We ask at which biaxial strain in the (100) plane the density of ZrNbO4 (P-4m2) reaches 5.98 g/cm³, within 0.01 g/cm³. PET-OMat-S calculations in UPET answer this. Calculations are available only at 0, +0.5, +1 and +1.5 %.

A first run at 0 % yields 6.09 g/cm³. Because stretching a crystal usually lowers its density, a result that is too high points to +1 %. That setting gives 6.02 g/cm³. A straight line through the last two runs reaches the target at about +1.57 %. The nearest available setting is +1.5 %. It gives 5.98 g/cm³. With 5.98 g/cm³ at +1.5 %, the target of 5.98 g/cm³ is met after three runs.